**Finding the biaxial strain in the (001) plane that gives V (bcc) a wanted Drude plasma energy**

We look for the biaxial strain in the (001) plane that brings the Drude plasma energy of V (bcc) to 8.458 eV, allowing a deviation of 0.004 eV. The runs are PBEsol calculations carried out in the unnamed code. Here the available settings are -1, -0.5, 0, +0.5 and +1 %, and results exist for no others.

The first run, at 0 %, gives 8.446 eV.

This is too low, and with a single run it is not clear which way to go, so a second run is made at −0.5 %. It gives 8.457 eV.

That is the answer: −0.5 %, with a value of 8.457 eV, meets the target of 8.458 eV, found after two runs.